Finding the number of layers at which HfSe2 (CdI2 type) reaches a target band gap

Calculations with LDA in GPAW are used to find the number of layers at which the band gap of HfSe2 (CdI2 type) equals 0.33 eV to within 0.01 eV. Within this work, runs are possible at 1, 2, 3 and 4 layers and at no other settings.

The first run, at 4 layers, gives 0.15 eV.

Because the opening run already used the outermost setting and came out too low, the search could move in one direction only. The next run used 3 layers, with the result 0.17 eV.

Since the last step did not go far enough, 2 layers comes next, giving 0.23 eV.

The direction was right but the step too small, so the run continues further at 1 layer, which yields 0.34 eV.

This is within the tolerance, so the search ends here.